This search looks for a crystal with a surface energy of 0.31 J/m², within 0.03 J/m², among 12 films that contain oxygen. Each candidate is calculated separately with LDA as implemented in Quantum ESPRESSO 7.5.

The mean nearest-neighbour distance of each candidate is known from earlier calculations and is listed below.

| candidate | crystal structure | film | mean nearest-neighbour distance (Å) |
|---|---|---|---|
| ZnO(100) | P4_2/mnm | 8.3 Å | 1.87 |
| RbScO2(11-20) | R-3m | 9.6 Å | 2.19 |
| Sr2MgWO6(100) | I4/m | 5.5 Å | 1.94 |
| ZnCdO2(11-20) | R3m | 8.3 Å | 1.95 |
| YCoO3(11-20) | R-3c | 5.3 Å | 1.91 |
| BaSrCuO3(010) | Imm2 | 8.0 Å | 2.08 |
| ZrTiO4(010) | Pc | 9.8 Å | 1.88 |
| CsKO(110) | half-Heusler | 7.0 Å | 2.68 |
| Al2CO(11-20) | P-6m2 | 3.4 Å | 1.89 |
| Mo2P2O(0001) | R-3m | 18.6 Å | 2.05 |
| Li2HfO3(100) | C2/m | 18.7 Å | 1.97 |
| AlGaO3(001) | C2/m | 11.0 Å | 1.83 |

Earlier results show that for films that contain oxygen the surface energy is mostly lower when the mean nearest-neighbour distance is larger. The choice of candidates follows this trend. The first candidate is ZnO(100), with a calculated surface energy of 0.82 J/m². This is above the target, so a crystal with a larger mean nearest-neighbour distance is taken next: BaSrCuO3(010), with a mean nearest-neighbour distance of 2.08 Å. It gives 0.91 J/m². For BaSrCuO3(010), the result departs from the target instead of approaching it. This indicates that the mean nearest-neighbour distance does not account for everything. The search continues nonetheless. With the value too high, the next choice is RbScO2(11-20), whose mean nearest-neighbour distance of 2.19 Å is larger. The calculation gives 1.02 J/m². The value for RbScO2(11-20) runs counter to the rule of thumb and moves away from the target. Factors other than the mean nearest-neighbour distance evidently contribute, and further candidates are examined. Since the value exceeds the target, the search moves to a larger mean nearest-neighbour distance and takes CsKO(110) (2.68 Å). Its result is 0.31 J/m². The value is within the tolerance of the target, so this is the crystal that was looked for, and four runs were needed.